Which of 12 crystals of space group P-62m has a density of 7.871 g/cm³, within 0.300 g/cm³? I calculated the density with LDA in CP2K, one candidate at a time. I already had the mean atomic mass for each candidate, as given below.

<table>
<tr><th>candidate</th><th>mean atomic mass (u)</th></tr>
<tr><td>B6SbN5</td><td>21.39</td></tr>
<tr><td>B6AsN5</td><td>17.48</td></tr>
<tr><td>Ni6BAs2</td><td>56.98</td></tr>
<tr><td>GaAg2</td><td>95.15</td></tr>
<tr><td>Ca3Ag3As2P</td><td>69.41</td></tr>
<tr><td>Sc6NiTe2</td><td>64.85</td></tr>
<tr><td>CaAgP</td><td>59.64</td></tr>
<tr><td>ZnNiAg</td><td>77.31</td></tr>
<tr><td>B6PN5</td><td>13.82</td></tr>
<tr><td>InBN2</td><td>38.41</td></tr>
<tr><td>LaZnNi</td><td>87.66</td></tr>
<tr><td>Ni6Sn2B</td><td>66.71</td></tr>
</table>

Among crystals of space group P-62m, earlier results show that those with a higher mean atomic mass mostly have a higher density. I used this to guide the choice. I started with B6AsN5, which gives 2.898 g/cm³. Too low, so I looked for a higher mean atomic mass and took Sc6NiTe2 (64.85 u). The result is 5.331 g/cm³. Since the result is too low, the next candidate has a higher mean atomic mass. I chose LaZnNi (87.66 u), which gives 7.889 g/cm³. This is the crystal sought, with a value that matches 7.871 g/cm³ within the tolerance.